# Selecting from sheets that contain indium by effective electron mass

Sought here is a crystal among 9 sheets that contain indium with an effective electron mass of 0.136 mₑ, within 0.001 mₑ. Values come from PBE+D3(BJ) in the unnamed plane-wave code, one candidate at a time. Known values of the band gap, from earlier calculations, for each candidate:

| candidate | form | band gap (eV) |
|---|---|---|
| InBiSe3 | single layer | 1.1 |
| In4TeSe2S | 2 layers | 1.0 |
| InBi2SbTe4S2 | 2 layers | 0.6 |
| Ga3In3TeSe5 | 2 layers | 1.1 |
| In2TeSe | single layer | 1.2 |
| In6Se5S | 2 layers | 1.1 |
| GaInSe3 | single layer | 0.5 |
| GaInTeSe | 3 layers | 0.7 |
| InS | 5 layers | 1.3 |

Among sheets that contain indium, earlier results show that a larger band gap mostly goes with a larger effective electron mass, and the choice follows this.

1. First up: In2TeSe, with an effective electron mass of 0.176 mₑ.
2. Since the result exceeds the target, In4TeSe2S follows, with a smaller band gap of 1.0 eV, and yields 0.167 mₑ.
3. Above target, so the search moves to a smaller band gap: GaInTeSe at 0.7 eV gives 0.154 mₑ.
4. That is too high, so a crystal with a smaller band gap is next: InBi2SbTe4S2, whose band gap is 0.6 eV. It gives 0.136 mₑ.

This crystal is the one sought, matching 0.136 mₑ. The search ends after four runs.